### Going through crystals of two elements to hit a chosen density

Here we have 9 crystals of two elements, and we want the one whose density is 5.94 g/cm³, within 0.10 g/cm³. We'll compute density candidate by candidate with PBEsol+D3 in SIESTA. Here's the mean atomic mass of each candidate, which we already know:

| candidate | structure | mean atomic mass (u) |
|---|---|---|
| BP | zinc blende | 20.89 |
| SiC | zinc blende | 20.05 |
| CdS | zinc blende | 72.23 |
| AlSb | zinc blende | 74.37 |
| CaF2 | rutile | 26.02 |
| BiSe | P-3m1 | 143.98 |
| AlN | WC type | 20.49 |
| MgTe | wurtzite | 75.95 |
| P2Te3 | C2/m | 88.95 |

For crystals of two elements, a higher mean atomic mass has mostly gone with a higher density in earlier results, so that's a useful guide here. The first candidate is BiSe, which gives 8.33 g/cm³. Too high. Next is P2Te3, whose mean atomic mass is lower at 88.95 u, and it gives 5.90 g/cm³. P2Te3 comes out at 5.90 g/cm³, within range of 5.94 g/cm³. We're done after two runs.